At what biaxial strain in the (010) plane does the volume per atom of SrTiO3 (Amm2) reach 12.17 Å³, to within 0.03 Å³? In this example we answer that question with r2SCAN calculations in VASP 6.6.1. Runs are possible at -1, 0, +1 and +2 %, and at no other settings in between or beyond these.

The first run, at -1 %, gives 11.83 Å³. With the value currently too low, we can use the fact that stretching a crystal usually gives it more volume. This points us to 0 %, which gives 12.00 Å³. A linear estimate from the last two runs points to about +1.0 %. The nearest setting we can use is +1 %, and it gives 12.17 Å³. This lies within the tolerance, so the search is finished after three runs.

The runs discussed above are collected in the table below, in the order in which they were carried out.

```
strain (%)  volume per atom (Å³)
-1                         11.83
0                          12.00
1                          12.17
```